### The lattice parameter a of In2O3 (R-3c) as a function of share of In replaced by Y

We want to find the share of In replaced by Y at which In2O3 (R-3c) has a lattice parameter a of 5.49 Å, to within 0.01 Å. The calculations use HSEsol in the unnamed plane-wave code. Calculations can be done at 0, 25, 50, 75 and 100 % and at no other settings.

The first run, at 75 %, gives 5.66 Å.

The value is too high, and one run alone does not show the direction, so we add a run at 50 %. Result: 5.59 Å.

Going by a straight line through the two latest runs, the target sits at about 14 %. We run at 25 % and obtain 5.52 Å.

Still short of the target, so we push on to 0 %, which gives 5.45 Å.

The target of 5.49 Å lies between the results for 0 % and 25 %, but neither is within the tolerance. The closest is 25 %, with 5.52 Å. A straight line between the two results would reach the target at about 14 %.